In this example, the share of Zn replaced by Mg is sought at which the density of states near the Fermi level of Zn (hcp) reaches 0.275 states/eV per atom, within 0.010 states/eV per atom. The question is answered by calculations with PBEsol in VASP 6.6.1. For this question, the settings at which runs can be carried out are 0, 25, 50, 87.5 and 100 %, and no others.

A value of 0.373 states/eV per atom is found in the first run, which is made at 87.5 %. This value is too high. From a single run it cannot be told in which direction to go, so a second run is made at 25 %. It gives 0.252 states/eV per atom. The target lies between the results at 25 % and 87.5 %, so the next run is made at 50 %, between the two. It gives 0.279 states/eV per atom. The result is close enough to the target, 0.275 states/eV per atom, and no further runs are needed. In total, three runs were made. For exactly 0.275 states/eV per atom, a setting of about 46.3 % would be needed, if the runs are interpolated.